Which pressure gives LiF (rock salt) a lattice parameter a of 3.9912 Å, to a tolerance of 0.0050 Å? Runs with PBE+D3 in SIESTA settle the question. Results can be obtained at 0, 1.5, 3, 4.5 and 6 GPa and at no other setting.

At 0 GPa, the starting point, the result is 4.0232 Å. Given that pressure usually shortens the lattice parameters, a value that is too high points towards 3 GPa. The run at that setting gives 3.9681 Å.

Drawing a straight line through the two latest results gives roughly 1.7 GPa. The run is made at 1.5 GPa, the nearest available, and returns 3.9914 Å. That result lies within the tolerance, and the search is complete.